You wanted to know what strain along [001] under uniaxial stress brings the volume per atom of TiVSi4 (Amm2) to 13.571 Å³, give or take 0.020 Å³. I ran PET-OMat-S calculations in UPET to find out. The calculations can only be run at -3, -1.5, 0, +1.5 and +3 %.

I started at 0 %, which gave 13.733 Å³. So far the value had come out too high. As stretching a crystal usually gives it more volume, the sensible next step was −3 %, and that run gave 13.498 Å³. A linear estimate from the last two points puts the target at roughly −2.1 %, so the next run was at −1.5 %, the closest available setting, giving 13.615 Å³. So the search ends without a match. The target, 13.571 Å³, falls between the results for the neighbouring settings −3 % and −1.5 %, and neither is within the tolerance. The closest result is 13.615 Å³, for −1.5 %. On a straight line between the two, the target would be met at about −2.1 %.